This search goes through 9 crystals that contain sulfur to find one with a band gap of 2.8 eV, within 0.1 eV. The band gap is calculated with AM05 in VASP, one candidate at a time.

Before we start, let's look at the formation energy of each candidate, as found in earlier calculations.

| candidate | structure | formation energy (eV/atom) |
|---|---|---|
| MgS | rock salt | -1.384 |
| BePbS2 | R-3m | -0.343 |
| Ga2GeS | I-42d | -0.274 |
| VCu3S4 | P-43m | -0.577 |
| AgHgSCl | Pmma | -0.304 |
| MgCd2Se2S | Imm2 | -0.802 |
| Cd5Se2S3 | I-4m2 | -0.577 |
| MgS | zinc blende | -1.325 |
| Pb7Se3S4 | R3m | -0.520 |

For crystals that contain sulfur, earlier results show a common pattern: when the formation energy is higher, the band gap is mostly smaller. Let's use that to pick candidates.

We begin with MgCd2Se2S. Its calculated band gap is 1.3 eV. This is too low, so a crystal with a lower formation energy is taken next: MgS (rock salt), with -1.384 eV/atom. It gives 2.8 eV. That value is close enough to the target of 2.8 eV, and this crystal is the one the search was after. It took two runs.